Exercise: at which biaxial strain in the (001) plane does the volume per atom of Sn4Pb2Te3Se3 (P2/m) reach 30.1 Å³, within 0.1 Å³? We answer this with calculations using PET-MAD-S 1.6 in UPET. The runs can be done at -3.6, -2.4, -1.2 and 0 %. No other settings are possible.

The first setting is 0 %. The value there is 30.8 Å³. We have a value that is too high. It is known that stretching a crystal usually gives it more volume. This points to -1.2 % as the next setting. That run gives 30.5 Å³. The last two runs define a straight line. On it, the target lies at roughly -2.8 %. The closest setting we can use is -2.4 %, which gives 30.1 Å³. The result lies within the tolerance. We are done after three runs.